Strain along [11-20] under uniaxial stress and the maximum zone-centre phonon frequency without LO shift of GaBAsN (P-6m2)

The task is to find the strain along [11-20] under uniaxial stress at which the maximum zone-centre phonon frequency without LO shift of GaBAsN (P-6m2) reaches 905.7 cm⁻¹, within 2.0 cm⁻¹. PET-OMAD-S+D3(BJ) calculations in UPET 0.3.1 provide the answer. The setup permits calculations at -1, 0, +1 and +2 % and at no other settings.

A first calculation at 0 % returns 914.4 cm⁻¹. That lies above the target. One run cannot show which way to move, so the next run goes to +2 % and gives 895.2 cm⁻¹.

The straight line through the two latest runs hits the target at about +0.9 %. We take +1 %, the nearest setting, and obtain 905.3 cm⁻¹. That result meets the tolerance, and the search ends after three runs.